Search for the pressure that gives MgZn2CdO4 (P3m1) a target density

The search concerns MgZn2CdO4 (P3m1): which pressure gives a density of 5.564 g/cm³, within 0.030 g/cm³? It is carried out with MACE-MPA-0+D3(BJ) in MACE. Only the settings 0, 4, 8 and 16 GPa can be used for runs.

The search begins at 0 GPa, which gives 5.253 g/cm³.

So far the result is too low. It is known that pressure raises the density. The next setting was therefore 4 GPa, which gave 5.420 g/cm³.

The last two runs, joined by a straight line, point to about 7.4 GPa. At 8 GPa, the nearest available, 5.568 g/cm³ is obtained.

This is close enough to the target. The search was completed in three runs.